## Picking out one of the oxygen vacancies in crystals that contain oxygen by its defect formation energy

We search 11 oxygen vacancies in crystals that contain oxygen for a defect formation energy of 4.891 eV, within 0.100 eV, calculating one candidate at a time with MACE-MPA-0 in MACE 0.3.16. Previous calculations supply the maximum shift of a host atom for all candidates, which the table shows.

```
candidate     crystal structure                                       defect  max. shift of a host atom (Å)
AuO                        C2/c                  O vacancy, cell of 31 atoms                          0.527
RbLaRu2O6                P4/mmm    O vacancy (site 3 of 3), cell of 29 atoms                          0.338
ZnSb2O6                P4_2/mnm    O vacancy (site 2 of 2), cell of 35 atoms                          0.211
ScInSi2O7                    C2    O vacancy (site 3 of 4), cell of 32 atoms                          0.375
NaCuO                    I4/mmm                  O vacancy, cell of 35 atoms                          0.207
SmClO                    P4/nmm                  O vacancy, cell of 23 atoms                          0.054
La2LuScO6                    Pm    O vacancy (site 1 of 6), cell of 29 atoms                          0.344
La4Ti5Te3O24                 P1  O vacancy (site 22 of 24), cell of 35 atoms                          1.361
Zr3GeO8                   I-42m    O vacancy (3-fold site), cell of 47 atoms                          0.211
Ba3HfNb2O9               P4/mmm    O vacancy (site 4 of 4), cell of 29 atoms                          0.039
K2TaNbO6                 P4/mmm   O vacancy (next to 2 Ta), cell of 29 atoms                          0.159
```

Earlier results on oxygen vacancies in crystals that contain oxygen point to a trend: where the maximum shift of a host atom is larger, the defect formation energy is mostly lower. This trend guides the choice.

We start with the O vacancy in SmClO, whose defect formation energy comes out at 6.759 eV. Since the value lies above the target, we move to a larger maximum shift of a host atom and take the O vacancy in AuO, at 0.527 Å. It yields 1.493 eV. That is too low, so we turn to a crystal with a smaller maximum shift of a host atom: the O vacancy in K2TaNbO6, with 0.159 Å. It gives 5.097 eV. A straight line through the last two results puts the target at a maximum shift of a host atom of about 0.180 Å. Of the candidates left, the O vacancy in NaCuO comes nearest (0.207 Å), and it gives 4.558 eV. After four runs, we stop the search. The rule and the results point to a maximum shift of a host atom between 0.159 Å and 0.207 Å, and no candidate we have not yet tried lies in that window. The O vacancy in K2TaNbO6 comes closest, with 5.097 eV.